At which strain along [11-20] under uniaxial stress does the volume per atom of AlBPN (P-6m2) reach 14.15 Å³, within 0.01 Å³? To answer this, we ran PBE+D3(BJ) calculations in GPAW. Runs exist for 0, +1, +2 and +3 % and for no other settings.

Starting at 0 %, we get 14.06 Å³.

So far the result is too low. We know that stretching a crystal usually gives it more volume, so the search moves to +2 %. That run gives 14.23 Å³.

A straight line through the last two runs reaches the target at about +1.1 %. The nearest available setting is +1 %, which gives 14.15 Å³.

That counts as a match for the target, and the search ends here after three runs.